**Target density of AlFeBi2O6 (R3): scan over biaxial strain in the (11-20) plane**

The aim was to find the biaxial strain in the (11-20) plane at which the density of AlFeBi2O6 (R3) reached 7.86 g/cm³, within 0.01 g/cm³. This was answered with PBE calculations in GPAW 26.7.0. The set of settings was fixed in advance at 0, +0.8, +1.6 and +2.4 %, so runs could be made at these values only.

The first run, at +0.8 %, gave 7.95 g/cm³. Because stretching a crystal usually lowers its density and the value so far was too high, the setting +2.4 % was tried next. It gave 7.75 g/cm³. From the last two runs, a linear estimate pointed to about +1.52 %. At +1.6 %, the nearest setting available, the result was 7.86 g/cm³. This was within the tolerance, and the search ended after three runs.